At which strain along [111] under uniaxial stress does the volume per atom of GaN (zinc blende) reach 11.61 Å³, within 0.01 Å³? MACE-MPA-0+D3(BJ) calculations in MACE 0.3.16 answer this. The entries for this crystal cover 0, +0.75, +1.5 and +2.25 % and no other settings.

At 0 %, the starting point, the result is 11.41 Å³.

The last result is too low. As stretching a crystal usually gives it more volume, the next candidate is +0.75 %, whose run gives 11.47 Å³.

A straight line through the last two runs reaches the target at about +2.50 %. The nearest available setting, +2.25 %, gives 11.60 Å³.

The result lies within the tolerance, and the search stops here.